The question was at which strain along [100] under uniaxial stress the uniaxial stress of MgZn3O4 (Pmm2) reaches 0.82 GPa, within 0.20 GPa. We answered it with PET-OMat-S+D3(BJ) calculations in UPET. Only the settings -1.6, -0.8, +0.8 and +1.6 % were available for the runs.

Starting at +1.6 %, we obtained 1.88 GPa.

Because more stretching needs more tensile stress and the last result was too high, the next setting followed directly: +0.8 %. Its run gave 0.93 GPa. That result met the target of 0.82 GPa, and no further runs were made.